The band gap of crystals that contain calcium and the choice of a candidate

Here the task is to find, among 11 crystals that contain calcium, a crystal with a band gap of 5.49 eV, within 0.20 eV. The band gap is calculated in CP2K with LDA, candidate by candidate. Relaxation of the crystal structures had been done with PBEsol before the present calculations. Below, each candidate is listed with its mean atomic mass, which is already known.

<table>
<tr><th>candidate</th><th>mean atomic mass (u)</th></tr>
<tr><td>Ca3BiPO8 (R3m)</td><td>37.6</td></tr>
<tr><td>CaMnBiBr (Pmm2)</td><td>96.0</td></tr>
<tr><td>CaH12Cl2O6 (P321)</td><td>10.4</td></tr>
<tr><td>CaZn2As2 (P-3m1)</td><td>64.1</td></tr>
<tr><td>Ca3MgO4 (P4/mmm)</td><td>26.1</td></tr>
<tr><td>CaCoNiSn2 (I-4m2)</td><td>79.0</td></tr>
<tr><td>Ca6Ag6As5P (P-6)</td><td>71.8</td></tr>
<tr><td>Ca2In3As3 (P4mm)</td><td>81.2</td></tr>
<tr><td>Rb2CaZnF6 (P4/mmm)</td><td>39.0</td></tr>
<tr><td>CaH12Br2O6 (P321)</td><td>14.7</td></tr>
<tr><td>Ca2Ge (antifluorite)</td><td>50.9</td></tr>
</table>

Previous results for crystals that contain calcium show mean atomic mass and band gap mostly moving in opposite directions, those with a higher mean atomic mass having a smaller band gap. This guides the selection.

1. For CaH12Br2O6, the first candidate, the calculated band gap is 4.35 eV.
2. The result is too low. The next candidate therefore has a lower mean atomic mass: CaH12Cl2O6, at 10.4 u, which gives 5.38 eV.

After two runs, CaH12Cl2O6 is found to meet the target, with 5.38 eV.